### Target formation energy within crystals that contain gallium

The task is to find, among 10 crystals that contain gallium, one whose formation energy is -0.4565 eV/atom within 0.0300 eV/atom. Calculations use SevenNet-l3i5 in SevenNet 0.13.0, one crystal at a time.

The table lists the volume per atom of every candidate, taken from earlier calculations.

```
candidate,volume per atom (Å³)
ScGa2InO6 (R3),11.281
Ga2InAu2 (P6_3/mmc),21.253
GaInAg2O4 (P2/m),13.978
GaAlN2 (Pmn2_1),11.168
AlGa5P6 (Cm),20.823
GaCuSe2 (I-42d),22.595
GaAlN2 (Pmc2_1),11.170
Al3GaSb2P2 (P-4m2),24.863
TiZnGaIr (F-43m),14.543
Al2GaSb2As (Cm),27.996
```

The choice is guided by earlier results for crystals that contain gallium: where the volume per atom is larger, the formation energy is mostly higher as well.

GaAlN2 (Pmn2_1) is run first and yields -0.9751 eV/atom. The result falls short, so the search moves to a larger volume per atom: TiZnGaIr (14.543 Å³) yields -0.5054 eV/atom. Too low. Next comes AlGa5P6, with a larger volume per atom of 20.823 Å³, giving -0.4594 eV/atom. This is the crystal that was sought, and the search ends.